### Screening crystals that contain arsenic for density

The aim is a crystal among 14 crystals that contain arsenic whose density is 4.298 g/cm³, within 0.090 g/cm³. The density is obtained with r2SCAN in VASP 6.6.1 for one candidate after another.

Below, each candidate is listed with its known mean atomic mass.

```
candidate     structure  mean atomic mass (u)
AlGa2InAs4        P-4m2                 72.62
AlIn3As2N2           C2                 68.66
AlAs               Pa-3                 50.95
NaAs3H2O9           P-1                 26.25
CaAs              P-62m                 57.50
AlAs          rock salt                 50.95
AlInSbAs          P-4m2                 84.62
Y2Sc2AlInAs6       P2/m                 71.59
Mg4AsBrCl4         Amm2                 39.38
InBSbAs              Pm                 80.58
AlGa2As2P            Pm                 57.87
Cs3RbAs4O8           Pm                 56.99
Al2Ga2InAs5          Cm                 68.28
Zn4SiSn3As8          C2                 77.82
```

For crystals that contain arsenic, earlier results link the mean atomic mass to the density: where the mean atomic mass is higher, the density is mostly higher. The choice of candidates follows this.

For NaAs3H2O9, the first candidate, the density comes out as 3.773 g/cm³.

With the value too low, the next candidate is Mg4AsBrCl4, with a higher mean atomic mass (39.38 u). It yields 2.579 g/cm³.

The result for Mg4AsBrCl4 moved away from the target, against the rule of thumb. So the mean atomic mass is not all that counts, and the search goes on. Since the value is below the target, Y2Sc2AlInAs6 is chosen for its higher mean atomic mass of 71.59 u. Its result is 5.365 g/cm³.

A straight line through the last two points suggests a mean atomic mass of about 59.25 u, so AlGa2As2P, with 57.87 u, is next. It gives 4.380 g/cm³.

This crystal satisfies the target, and no further candidates are needed.